This section searches 13 films with (100) faces for one with a minimum direct gap of 2.067 eV, within 0.100 eV, calculating one candidate at a time with r2SCAN in the unnamed plane-wave code. For each candidate, earlier calculations provide the mean nearest-neighbour distance:

| candidate | crystal structure | film | mean nearest-neighbour distance (Å) |
|---|---|---|---|
| In5Sb2P3(100) | Imm2 | 6.5 Å | 2.60 |
| Sr2Ca2BiSbO(100) | I4mm | 9.5 Å | 2.73 |
| SiO2(100) | P4_32_12 | 7.5 Å | 1.61 |
| Ga2In3As5(100) | Imm2 | 8.4 Å | 2.51 |
| GaInAg2Se4(100) | I-4 | 12.0 Å | 2.46 |
| In3SbAsP(100) | Imm2 | 4.4 Å | 2.58 |
| In2AgAsSe2(100) | I-4m2 | 4.3 Å | 2.55 |
| Ba6Sr5Pb4S15(100) | – | 11 Å, Pb at the surface | 2.94 |
| GaAg2BS4(100) | I-4 | 8.2 Å | 2.10 |
| Lu4S5O(100) | C2 | 19.6 Å | 2.42 |
| Sc2O3(100) | C2/m | 11.3 Å | 2.04 |
| Sc2GaN3(100) | Cmc2_1 | 16.1 Å | 2.00 |
| Ag2SiSe3(100) | Cmc2_1 | 12.0 Å | 2.37 |

Since earlier results for films with (100) faces show a smaller minimum direct gap mostly where the mean nearest-neighbour distance is larger, the candidates are chosen with this in mind.

1. First comes In5Sb2P3(100), whose minimum direct gap comes out as 0.939 eV.
2. For Ag2SiSe3(100), chosen for its smaller mean nearest-neighbour distance of 2.37 Å after a result that was too low, the calculation gives 1.647 eV.
3. According to a straight line through the last two results, the target corresponds to a mean nearest-neighbour distance near 2.23 Å. GaAg2BS4(100), whose mean nearest-neighbour distance of 2.10 Å is closest among those left, yields 2.017 eV.

That is close enough to 2.067 eV, so the search stops after three runs.